The question is at which strain along [010] under uniaxial stress the mean nearest-neighbour distance of PtSnTe4 (P2/m) reaches 2.7690 Å, within 0.0004 Å. It is answered by calculations with PBE+D3(BJ) in VASP. At settings other than -2, -1, 0, +1 and +2 %, no runs could be done.

The first run, at 0 %, gives 2.7739 Å. The current result is too high, and stretching a crystal usually moves its atoms apart. This fixes the side on which the next setting is chosen. At -2 % the calculation gives 2.7688 Å. The result therefore agrees with the target of 2.7690 Å within the tolerance, and no further run is needed. Between the runs, exactly 2.7690 Å is reached at an interpolated setting of about -1.92 %.